The task is to find, among 12 crystals that contain manganese, a crystal with a mean nearest-neighbour distance of 2.66 Å within 0.03 Å. We calculate one candidate after another with PET-OMat-S, using UPET. We already know the mean atomic mass of all candidates, as the following table shows.

| candidate | structure | mean atomic mass (u) |
|---|---|---|
| MnNi2Pt3Ru2 | Cmmm | 119.96 |
| MgMnSe2 | Cm | 59.30 |
| KMnCO3F | P-6m2 | 24.72 |
| Mn3Ge | P6_3/mmc | 59.36 |
| MnAu | CsCl type | 125.95 |
| MnZn3 | R-3m | 62.77 |
| Sr2MnCoO6 | Fm-3m | 38.51 |
| Mn4FeCo4Ni4Cu3 | I4mm | 58.55 |
| Li2MgMn3O8 | R-3m | 23.64 |
| Mg2VMnO6 | P4/mmm | 25.05 |
| Mn3Pd | P-6m2 | 67.81 |
| VMn2AlO6 | R3 | 28.38 |

Earlier results for crystals that contain manganese show that those with a higher mean atomic mass mostly have a larger mean nearest-neighbour distance. I use this to guide the choice.

The search opens with Mn3Ge, which gives 2.49 Å.

Because the result is too low, we move to a higher mean atomic mass and choose Mn3Pd (67.81 u). Its result is 2.49 Å.

With the result below the target, we turn to a higher mean atomic mass. The candidate MnNi2Pt3Ru2 has a mean atomic mass of 119.96 u and gives 2.65 Å.

This matches 2.66 Å within the tolerance, so the search ends here after three runs.